# Share of Cl replaced by Br as a control parameter for the mean nearest-neighbour distance of CuCl (zinc blende)

Calculations at the r2SCAN level with the unnamed plane-wave code were used to find the share of Cl replaced by Br for which the mean nearest-neighbour distance of CuCl (zinc blende) equals 2.3341 Å to within 0.0060 Å. Only the settings 0, 25, 50, 75 and 100 % could be sampled in the calculations.

The first calculation, performed at 100 %, yielded 2.4489 Å. The first run sat at the edge of the available settings and exceeded the target. The search therefore moved inward to 75 %, where the result was 2.3685 Å.

The last step went in the right direction but not far enough, so 50 % was tried next. It gave 2.3524 Å. From a straight line through the two most recent points, the target is expected at about 22 %. The run at 25 %, the nearest available setting, yielded 2.3359 Å. This result agrees with the target within the tolerance, so that no further runs were required.